### How the volume per atom of TaMoC2 (R-3m) depends on pressure: status of the search

The aim of this search is the pressure that brings the volume per atom of TaMoC2 (R-3m) to 10.493 Å³ within 0.020 Å³. All runs use PET-MAD-S 1.6 in UPET 0.3.1. My runs are restricted to 0, 3, 6 and 9 GPa.

My first calculation was at 0 GPa. The result is 10.721 Å³.

The value so far was too high. Since pressure lowers the volume per atom, I moved to 6 GPa, on the side this points to, and obtained 10.500 Å³. This result lies within the tolerance, and I ended the search at this point.